Bulk modulus of CdTe (zinc blende) as a function of share of Te replaced by S

We want the share of Te replaced by S at which CdTe (zinc blende) has a bulk modulus of 61 GPa, to within 1 GPa. The runs below use PBEsol in VASP. For this question, the choice is limited to 0, 25, 50, 75 and 100 %, since those are the only settings at which runs are possible.

A first calculation at 50 % returns 50 GPa.

That is too low, and a single run does not tell us which way to move. A second run at 75 % gives 55 GPa.

The direction was right, but the step was too short. The next run, further on at 100 %, gives 62 GPa.

This is acceptably close to the target of 61 GPa, so the search is complete.